We look for the biaxial strain in the (001) plane that brings the volume per atom of TiSiO4 (Cmmm) to 9.44 Å³, allowing a deviation of 0.02 Å³. Each run uses vdW-DF-cx in SIESTA 5.4.2. Runs are possible at -1.5, -0.75, 0, +0.75 and +1.5 % and at no other setting.

We start at 0 %. The result is 9.23 Å³.

The value so far is too low. Since stretching a crystal usually gives it more volume, the next setting to try is +1.5 %, which gives 9.43 Å³.

This is within the tolerance of the target, so the search ends here.